Among 11 films with (010) faces that contain phosphorus, the aim was to find one with an electron affinity of 3.740 eV within 0.050 eV. The electron affinity was calculated for one candidate at a time with HSE06@PBE in GPAW. Before the properties were calculated, each structure had been relaxed at the PBEsol level.

Previously calculated values of the band gap for the candidates are summarised below.

```json
[
  {"candidate": "Ga2InP3(010)", "crystal structure": "Imm2", "film": "11.8 Å", "band gap (eV)": 1.52},
  {"candidate": "Ga5As3P2(010)", "crystal structure": "Cm", "film": "7.9 Å", "band gap (eV)": 1.69},
  {"candidate": "Al3SbAsP(010)", "crystal structure": "Cm", "film": "4.1 Å", "band gap (eV)": 2.54},
  {"candidate": "Al2GaIn2P5(010)", "crystal structure": "Cm", "film": "6.0 Å", "band gap (eV)": 1.25},
  {"candidate": "Al2GaAsP2(010)", "crystal structure": "Imm2", "film": "5.9 Å", "band gap (eV)": 0.86},
  {"candidate": "AlGa2As2P(010)", "crystal structure": "Imm2", "film": "17.8 Å", "band gap (eV)": 1.49},
  {"candidate": "Al5As4P(010)", "crystal structure": "Cm", "film": "6.0 Å", "band gap (eV)": 0.93},
  {"candidate": "Al3Ga2As2P3(010)", "crystal structure": "Cm", "film": "7.8 Å", "band gap (eV)": 1.93},
  {"candidate": "Mg2Be4P3N(010)", "crystal structure": "Cm", "film": "5.3 Å", "band gap (eV)": 1.48},
  {"candidate": "AlGa2In2P5(010)", "crystal structure": "Cm", "film": "4.0 Å", "band gap (eV)": 2.63},
  {"candidate": "GaInAsP(010)", "crystal structure": "Cm", "film": "8.1 Å", "band gap (eV)": 1.76}
]
```

Among films with (010) faces that contain phosphorus, earlier results showed that the electron affinity was mostly smaller where the band gap was larger, and candidates were chosen accordingly. The initial candidate, Mg2Be4P3N(010), gave an electron affinity of 3.849 eV. The next candidate, Ga2InP3(010), was chosen for its larger band gap of 1.52 eV, because the previous value was too high. It gave 4.181 eV. For Ga2InP3(010), the value moved away from the target in spite of the rule of thumb. Other factors besides the band gap evidently played a role, and further candidates were calculated. Since the value exceeded the target, the next candidate had a larger band gap. This was GaInAsP(010) (1.76 eV), which gave 3.726 eV. This matched the target of 3.740 eV within the tolerance, so this crystal was the one being looked for.